At what pressure does the lattice parameter b of Zr2I3Br3 (Pm) reach 6.195 Å, within 0.005 Å? To be settled by LDA calculations in CP2K. Calculations are limited to the settings 0, 0.5, 1 and 1.5 GPa.

Starting at 0 GPa gives 6.230 Å.

The result is too high, and pressure usually shortens the lattice parameters. Moved to 1 GPa accordingly, which gives 6.182 Å.

From a linear estimate the target lies at about 0.73 GPa. The run at 0.5 GPa, as near as is available, gives 6.205 Å.

Neither 0.5 GPa nor 1 GPa is within tolerance, though the target (6.195 Å) lies between their results and the two are neighbouring settings. The closer of the two is 0.5 GPa, with 6.205 Å. By straight-line interpolation the target would be reached near 0.72 GPa.